Target: volume per atom of Mo2TeSe2S (P3m1) equal to 20.6 Å³, tolerance 0.1 Å³. Variable: biaxial strain in the (0001) plane. Method: PBE+D3(BJ). Program: VASP 6.6.1. Runs are available only at the following settings: -1.5, -0.75, 0, +0.75 and +1.5 %.

First run: setting -1.5 %, result 19.6 Å³.
Because stretching a crystal usually gives it more volume, and the value obtained so far is too low, the search moves to -0.75 %. This run gives 19.8 Å³.
A straight line through the last two runs reaches the target at about +2.25 %. The nearest available setting is +1.5 %, which gives 20.6 Å³.
The tolerance is met. No further runs are made.

The following table lists the runs above in the order in which they were made.

| strain (%) | volume per atom (Å³) |
|---|---|
| -1.5 | 19.6 |
| -0.75 | 19.8 |
| 1.5 | 20.6 |